Search over pressure for a given lattice parameter a of VB2 (P6/mmm)

For VB2 (P6/mmm), the lattice parameter a depends on the pressure. Runs with PET-OMAD-S in UPET find the pressure that gives 2.957 Å, within 0.003 Å. The choice of setting is limited to 0, 5, 10 and 15 GPa.

First run at 5 GPa. Result: 2.967 Å.

The value so far is too high. Since pressure usually shortens the lattice parameters, the next setting is 10 GPa. It gives 2.951 Å. Settings 5 GPa and 10 GPa are neighbours. Their results bracket 2.957 Å, but neither lies within the tolerance. No setting in between is available. Best result: 10 GPa, with 2.951 Å. Estimate from a straight line: about 8.1 GPa.